The question is which of 9 crystals with the Heusler structure has a bulk modulus of 36.7 GPa, within 7.0 GPa. The bulk modulus is calculated one candidate at a time with MACE-MPA-0 in MACE 0.3.16. Earlier calculations give the mean nearest-neighbour distance for every candidate. The following table lists them.

| candidate | mean nearest-neighbour distance (Å) |
|---|---|
| TbZn2Ga | 2.88 |
| AlRu2Mo | 2.65 |
| CdCo2Hg | 2.73 |
| LiCo2Sn | 2.58 |
| Al2NiW | 2.60 |
| NaGa2Cd | 3.04 |
| TiTaRu2 | 2.70 |
| ZnCo2As | 2.51 |
| LiMg2Hg | 2.93 |

The choice of candidates follows a trend seen in earlier results for crystals with the Heusler structure. In these, a larger mean nearest-neighbour distance usually comes with a lower bulk modulus. Candidate one is AlRu2Mo. Its calculated bulk modulus is 271.6 GPa. Too high, so we move to a larger mean nearest-neighbour distance. The candidate is LiMg2Hg, at 2.93 Å. The calculation yields 39.3 GPa. The target is reached with LiMg2Hg, at 39.3 GPa. This took two runs.